The question here is which of 11 crystals that contain indium has an effective hole mass of 0.358 mₑ, within 0.010 mₑ. The effective hole mass was calculated with LDA in VASP 6.6.1, for one candidate at a time. The geometries entering these calculations come from a prior relaxation with PBE+D3(BJ). Below, the candidates are listed together with their band gap from earlier calculations.

| candidate | band gap (eV) |
|---|---|
| ScInSe3 (P3m1) | 0.8 |
| GaInSeS (P-6m2) | 0.4 |
| InBiSe3 (R3m) | 0.6 |
| InSe (C2/m) | 0.5 |
| AlGa9In2Se12 (P31m) | 0.6 |
| In2SeS (P-6m2) | 0.3 |
| InS (P6_3mc) | 0.5 |
| In2NCl (Pmn2_1) | 1.0 |
| In2SeS (P-3m1) | 0.3 |
| AlGaIn2TeSe3 (Cm) | 0.5 |
| Al2Ga9InSe12 (P31m) | 0.8 |

The choice is guided by earlier results for crystals that contain indium: those with a larger band gap mostly also have a larger effective hole mass.

Starting with InSe, we obtain an effective hole mass of 0.208 mₑ. This is too low, so the next candidate should have a larger band gap. We chose ScInSe3, with a band gap of 0.8 eV, which gives 0.365 mₑ. This crystal therefore meets the requirement, and no further candidates need to be calculated.